## Transverse strain of TaPt4MoSi6 (Pm) as a function of strain along [001] under uniaxial stress

The aim is to find the strain along [001] under uniaxial stress for which TaPt4MoSi6 (Pm) has a transverse strain of 0.26 %, with a tolerance of 0.05 %. Each run is a calculation with PBE in VASP. Calculations are available only at the following settings: -1.6, -0.8, +0.8 and +1.6 %.

Starting at +0.8 %, we obtain −0.23 %. The value so far is too low. Since a crystal that is stretched in one direction usually shrinks across it, the next run moves to −1.6 %, which gives 0.46 %. A straight line through the two latest points meets the target at roughly −0.90 %, so the next run is at the nearest available setting, −0.8 %. It yields 0.23 %. With this result the target of 0.26 % is met, and the search ends.